### A search among crystals of space group Cmc2_1 for a given band gap: progress report

Using mBJ in VASP 6.6.1, we calculate the band gap of 8 crystals of space group Cmc2_1 one at a time until we find one at 1.7 eV, within 0.1 eV. We did not relax the structures with the same method. They had been relaxed with r2SCAN before these calculations. For each candidate we already know the mean atomic mass, as shown below.

| candidate | mean atomic mass (u) |
|---|---|
| Li2SnO3 | 30 |
| Zr3N2O3 | 44 |
| Zn3Se2S | 64 |
| Li2SiO3 | 15 |
| Ga3As2P | 65 |
| Al3As2P | 44 |
| LaY2AlO6 | 44 |
| In3As2P | 88 |

Among crystals of space group Cmc2_1, a higher mean atomic mass has mostly gone together with a smaller band gap in earlier results. That trend helps decide which candidate to try next. The first candidate is Li2SiO3, and its band gap comes out as 7.8 eV. Too high. We therefore moved to a higher mean atomic mass and took In3As2P, with 88 u. It yields 0.9 eV. This falls short of the target. A candidate with a lower mean atomic mass is needed, and Ga3As2P, with a mean atomic mass of 65 u, gives 1.8 eV. This crystal meets the target within the tolerance, so no further candidates were needed after three runs.